### The band gap of crystals that contain gallium and a search for a target value

Using LAK in VASP 6.6.1, I calculate the band gap of one candidate at a time until one of 12 crystals that contain gallium reaches 1.387 eV, within 0.100 eV. The crystal structures used here had already been relaxed with PBE. The table below gives the mean atomic mass of each candidate, which is known in advance.

```
candidate       structure  mean atomic mass (u)
Al2Ga3InN6             Cm                  38.5
CaGa2Sb2             R-3m                  84.6
Ga4As3P               R3m                  66.8
GaAlAs2               R3m                  61.6
Ga2BAs3              Imm2                  62.5
GaInAs2                C2                  83.6
Ga3In4BN8              Pm                  49.5
GaCu6Bi             P-6m2                  82.5
Sc2AlGaN4              Pm                  30.3
Ga4In4Sb3As3P2         C2                  86.9
Sc2Al3GaN6             Cm                  27.1
Al2Ga3N5            I-4m2                  33.3
```

Earlier results for crystals that contain gallium show that those with a higher mean atomic mass mostly have a smaller band gap. I use this to guide my choice.

I begin the search with GaInAs2 and obtain a band gap of 0.580 eV. The value falls short of the target, so I move to Ga4As3P, whose mean atomic mass of 66.8 u is lower. The calculation gives 1.334 eV. That matches the target of 1.387 eV, and I stop after two runs.